We search 9 crystals that contain indium for an elastic constant C12 of 96.91 GPa, within 4.00 GPa, calculating one candidate at a time with PBE in VASP.

The following table gives each candidate with its mean nearest-neighbour distance, taken from earlier calculations.

| candidate | structure | mean nearest-neighbour distance (Å) |
|---|---|---|
| YInN2 | P3m1 | 2.21 |
| K2InAgCl6 | Fm-3m | 2.79 |
| InI | CsCl type | 3.67 |
| Al4InP5 | R3m | 2.39 |
| Li2AlIn | Heusler | 2.83 |
| Sc2InN3 | P-3m1 | 2.27 |
| Zn2In2O5 | P6_3/mmc | 2.04 |
| In3I2Br | P-6m2 | 3.44 |
| InAgAu3 | P3m1 | 2.78 |

Since earlier results for crystals that contain indium mostly pair a larger mean nearest-neighbour distance with a lower elastic constant C12, the candidates are chosen accordingly. We start with InI, which gives 10.70 GPa. Being below the target, this calls for a smaller mean nearest-neighbour distance. K2InAgCl6, at 2.79 Å, gives 19.32 GPa. The result falls short of the target. The next candidate therefore has a smaller mean nearest-neighbour distance: YInN2 (2.21 Å), which gives 94.17 GPa. The crystal matches the target value 96.91 GPa within the tolerance, which ends the search.